The band gap of 13 crystals of four elements is calculated one candidate after another with PBE+D2 in Quantum ESPRESSO, until one is within 0.1 eV of 0.7 eV. Structural relaxation had been carried out beforehand with PBE.

The mean atomic mass of each candidate is already known and is listed below.

```
candidate,structure,mean atomic mass (u)
YSc2AlN4,R3m,33
Al2Ga3Sb2As3,I-4m2,73
Ag2PdP2O7,C2/c,41
Ga3In2Sb2As3,Cm,91
VCo2Ni2Mo,C2,64
MnZnSeS,P3m1,58
LiFeC2O6,R32,18
GaIn2AsP2,Imm2,73
GaInSbP,P3m1,84
Zn3AlInO6,R3m,39
AlGaIn2O6,R3,42
Ga4In2As3P3,P3m1,69
NaLiNb2Se6,R3,69
```

The choice was guided by earlier results for crystals of four elements, in which a higher mean atomic mass mostly comes with a smaller band gap.

1. YSc2AlN4 is calculated first. Its band gap is 0.3 eV.
2. Too low a value calls for a lower mean atomic mass. The next candidate, LiFeC2O6 with 18 u, gives 0.7 eV.

With this result the search is complete: this crystal is the one required.